Finding the pressure that gives Ru2SnPbO6 (P4/mmm) a chosen volume per atom

At which pressure does the volume per atom of Ru2SnPbO6 (P4/mmm) reach 12.610 Å³, within 0.030 Å³? Calculations with MACE-MPA-0 in MACE answer this. Calculations are available only at the following settings: 0, 2.5, 5, 7.5 and 10 GPa.

A first run at 5 GPa yields 12.429 Å³. The value so far is too low. Since pressure lowers the volume per atom, the next setting should lie on the side this indicates, so we try 2.5 GPa. It gives 12.592 Å³. With this, the target of 12.610 Å³ is met within the tolerance, and the search is complete.